At what biaxial strain in the (0001) plane does the volume per atom of TaW3Mo2N6 (P3m1) reach 10.26 Å³, to within 0.02 Å³? Calculations with PBEsol in VASP answer the question. Any answer has to come from a short list, since runs are available at -1.6, -0.8, 0, +0.8 and +1.6 % and nowhere in between.

We begin at 0 %, which yields 10.14 Å³. At this point the value is too low. It is well established that stretching a crystal usually gives it more volume, so +0.8 % is the sensible next step. It gives 10.25 Å³. Close enough to the target of 10.26 Å³, that result ends the search.